CHGNet 0.3.0 calculations in the chgnet package are run one candidate at a time to find which of 12 crystals of three elements has a volume per atom of 15.672 Å³, within 0.500 Å³.

Each candidate's mean atomic mass is known beforehand and shown in the table below.

```
candidate         structure  mean atomic mass (u)
YIr2Si2              I4/mmm                   106
TiVO4               P-42_1m                    27
MgMnO3     cubic perovskite                    25
Ti3VSi8                C222                    35
ZrTiO4                 Cmmm                    34
NbAlO4                 Cmmm                    31
Sr2HfO4              I4/mmm                    60
HfWO5                  I4mm                    63
DyPtBi         half-Heusler                   189
ScNiBi         half-Heusler                   104
Hf3TiN4               Pm-3m                    80
CeAsS                P4/nmm                    82
```

Earlier results for crystals of three elements show that those with a higher mean atomic mass mostly have a larger volume per atom, and this guides the choice.

Starting with ScNiBi, the volume per atom comes out as 20.498 Å³.

Sr2HfO4 follows, as its mean atomic mass of 60 u is lower and the last result was too high. The result is 15.531 Å³.

With the target of 15.672 Å³ met within the tolerance, this crystal is the one that was looked for.